## Biaxial strain in the (010) plane as a handle on the in-plane stress of TaNbP2 (Imm2)

The goal is an in-plane stress of −8.3 GPa, within 0.8 GPa, for TaNbP2 (Imm2). The setting to adjust is the biaxial strain in the (010) plane, and each run uses r2SCAN in VASP. The settings that can be run are -2.4, -1.2, +1.2 and +2.4 %, and nothing in between.

The first run, at +1.2 %, gives 4.0 GPa.

So far the result is too high, and it is known that more stretching needs more tensile stress. The search therefore continues with −2.4 % and obtains −8.5 GPa.

The target of −8.3 GPa is now met within the tolerance, and the search is complete.